Task: find the shear strain between [010] and [001] at which VCrTe4 (P2/m) has a mean nearest-neighbour distance of 2.6872 Å (tolerance 0.0008 Å). Calculations are run with rev-vdW-DF2 in VASP. Only the settings 0, +1.8, +3.6 and +5.4 % are available for calculation.

Run 1, at 0 %: 2.6910 Å.
+1.8 % was chosen next, because the first run, made at one end of the range, had given a value that was too high and left settings on only one side. It gave 2.6875 Å.
The result lies within the tolerance of the target, so the search was ended after two runs.